# Which of the crystals of four elements has the wanted elastic constant C13

Which of these 13 crystals of four elements has an elastic constant C13 of 53.41 GPa, within 3.00 GPa? To find out, we calculate the elastic constant C13 candidate by candidate, with PET-MAD-S 1.6+D3(BJ) in UPET. For reference, we list the mean nearest-neighbour distance of each candidate. These values come from earlier calculations.

| candidate | structure | mean nearest-neighbour distance (Å) |
|---|---|---|
| AlGaAg2Se4 | I-4 | 2.45 |
| SrCa2AsN | P4/mmm | 2.59 |
| LuAgNF | R3m | 2.30 |
| CuBiAsCl | P3m1 | 2.44 |
| GaInAg2S4 | I-4 | 2.37 |
| TiSnSe3S | P3m1 | 2.59 |
| BaZnAsF | P4/nmm | 2.59 |
| Bi2TeSeS | R3m | 2.95 |
| Al4Te2SeS | P3m1 | 2.52 |
| Y2Sc3Al2N7 | R3m | 2.22 |
| SiSnSe3S | P3m1 | 2.55 |
| Li2BiSbO6 | R3 | 1.97 |
| Zn2CdHgS4 | P3m1 | 2.38 |

Among crystals of four elements, a larger mean nearest-neighbour distance has mostly gone together with a lower elastic constant C13 in earlier results. This helps us decide which candidate to try next.

The first candidate is CuBiAsCl, and its elastic constant C13 comes out as 7.43 GPa. We are below the target, and a crystal with a smaller mean nearest-neighbour distance comes next: Li2BiSbO6, at 1.97 Å. Its result is 86.53 GPa. A linear estimate gives a mean nearest-neighbour distance of about 2.17 Å. Among the remaining candidates, Y2Sc3Al2N7 comes closest at 2.22 Å. It gives 76.77 GPa. The result is above the target. We therefore choose a candidate with a larger mean nearest-neighbour distance, namely GaInAg2S4 at 2.37 Å, and obtain 55.25 GPa. That matches the target of 53.41 GPa, so this is the crystal we wanted, and the search is complete after four runs.